### Ge3SnO8 (P2): adjusting share of Ge replaced by Hf to reach a given formation energy

Using SevenNet at the SevenNet-l3i5 level, we searched for the share of Ge replaced by Hf giving Ge3SnO8 (P2) a formation energy of -2.01 eV/atom, within 0.07 eV/atom. The settings open to us are limited to 0, 33.3, 66.7 and 100 %.

Starting at 0 %, we obtain -1.56 eV/atom. Starting from an extreme setting gave a value above the target. That leaves only the settings on one side, and 66.7 % comes next, at -2.54 eV/atom. A straight line through the last two runs reaches the target at about 31 %. The nearest available setting is 33.3 %, which gives -2.02 eV/atom. That falls within the tolerance, which ends the search after three runs.